Among 10 crystals that contain gallium, the aim is to find one with a band gap of 0.65 eV, within 0.10 eV, by calculating the band gap with PBE in Quantum ESPRESSO for one candidate after another. The crystal structures had been relaxed with PBEsol before these calculations. Already known for each candidate is the mean atomic mass, given in the following table.

```
candidate    structure  mean atomic mass (u)
LaGaO3          I4/mcm                 51.33
GaIn4Sb2As3        R3m                 99.73
GaAlP2           P-4m2                 39.66
La2AlGaO6         I4/m                 47.05
GaAgHg2S4       Pmn2_1                 88.38
YAl2Ga2InP6         Cm                 48.58
GaIn3P4           Amm2                 67.26
Sc4GaN5           I4/m                 31.96
Ga2In3As3P2       Imm2                 77.06
AlGa2InO6           Cm                 37.72
```

Among crystals that contain gallium, a higher mean atomic mass has mostly gone with a smaller band gap in earlier results, and this guides the search.

1. Calculated first, LaGaO3 gives 3.55 eV.
2. Since the result is too high, the next candidate has a higher mean atomic mass. This is GaIn4Sb2As3, at 99.73 u, and it gives 0.00 eV.
3. Taking a straight line through the last two results, a mean atomic mass of about 90.87 u should meet the target. This makes GaAgHg2S4, at 88.38 u, the next choice, and it gives 0.22 eV.
4. A straight line through the last two results puts the target at a mean atomic mass of about 66.20 u. Of those left, GaIn3P4 comes nearest (67.26 u), and it gives 0.62 eV.

The crystal thus meets the target within the tolerance, and the search ended.